Using PBE in CP2K, we look for the thickness of a hydrogen-capped film with (11-20) faces at which SiGe (P-3m1) reaches a minimum direct gap of 1.62 eV, allowing a deviation of 0.06 eV. The calculations can only be run at the following settings: 5.9, 7.9, 9.9 and 11.9 Å.

Our first run is at 11.9 Å. It gives 1.02 eV. Since the first run, made at the end of the range, gave a value that was too low, every setting that could raise it lies on the same side. We take 9.9 Å next and find 1.28 eV. The change was in the right direction, yet too small. Going further, to 7.9 Å, gives 1.66 eV. The search ends here after three runs. At 7.9 Å the value is 1.66 eV, which meets the target.